Search among crystals of space group C2/m for a given minimum direct gap

Aim: find which of 12 crystals of space group C2/m has a minimum direct gap of 3.96 eV, within 0.10 eV. The minimum direct gap is calculated with RPBE in VASP, one candidate at a time. The structures used here come from a relaxation with PBEsol. That step came first.

Known mean atomic mass of the candidates:

\begin{tabular}{lr}
\hline
candidate & mean atomic mass (u) \\
\hline
Y6ScAlN8 & 44.8 \\
Ti2Ag5F13 & 44.1 \\
NbGaO4 & 37.8 \\
Y6ScGaN8 & 47.5 \\
Y6ScInN8 & 50.3 \\
K2BiSbTe4 & 114.9 \\
Pb6SeS5 & 123.5 \\
YScO3 & 36.4 \\
Tl2BiSbTe4 & 156.2 \\
Lu3InN4 & 87.0 \\
Ba2LaTaO6 & 69.1 \\
Sr2MgB2S6 & 37.6 \\
\hline
\end{tabular}

Guide for the search: in earlier results for crystals of space group C2/m, the minimum direct gap is mostly smaller where the mean atomic mass is higher. The search starts with K2BiSbTe4. Result: 1.39 eV. Below the target. Next candidate: Ti2Ag5F13, with a lower mean atomic mass of 44.1 u. Result: 1.88 eV. The result is too low. Next is a crystal with a lower mean atomic mass: YScO3, with 36.4 u. It gives 3.93 eV. The result is within the tolerance. This crystal is the answer. The search took three runs.